**Searching among crystals of space group C2/m for a crystal with a prescribed electronic permittivity**

We search 14 crystals of space group C2/m for a crystal with an electronic permittivity of 7.858, accepting deviations up to 0.200. Each candidate is calculated separately with PBEsol in VASP. The table below gives, for each candidate, the band gap obtained in earlier calculations.

```
candidate    band gap (eV)
ScAl2Ag3O6             1.7
Sc2InCu3O6             1.8
Ga2Si2O7               3.7
LaAlO3                 3.0
Sc2Al3GaN6             1.6
Cs2LiGaH4F2            2.3
Y2ScAg3O6              2.4
Ba2Nb2O7               4.3
YAl2InN4               1.9
Ca2Nb2O7               4.0
ZrSi2GeO8              3.0
ScGa2In3N6             1.1
Al2Cu3RhO6             1.6
CaMgC2N4               3.5
```

In earlier results for crystals of space group C2/m, those with a larger band gap have mostly shown a lower electronic permittivity, and the selection of candidates relies on this.

1. The calculation for Ca2Nb2O7, the first candidate, yields 3.613.
2. Since the result lies below the target, we turn to a crystal with a smaller band gap, namely YAl2InN4 at 1.9 eV. It gives 7.765.

With this value inside the tolerance, the crystal sought has been found, and the search ends after two runs.